# Which strain along [0001] under uniaxial stress gives GaN (wurtzite) the wanted band gap

Question: at which strain along [0001] under uniaxial stress does the band gap of GaN (wurtzite) reach 1.756 eV, within 0.010 eV? Answered by calculations with PBEsol in Quantum ESPRESSO 7.5. Only the following settings are open for runs: -1.6, -0.8, 0, +0.8 and +1.6 %.

First run at +0.8 %: 1.826 eV.

Above target. To find the direction, a second run at 0 %: 1.895 eV.

The last two runs, joined by a straight line, put the target near +1.61 %. At +1.6 %, the nearest setting, the result is 1.753 eV.

The target was 1.756 eV, and this result is within tolerance. Done.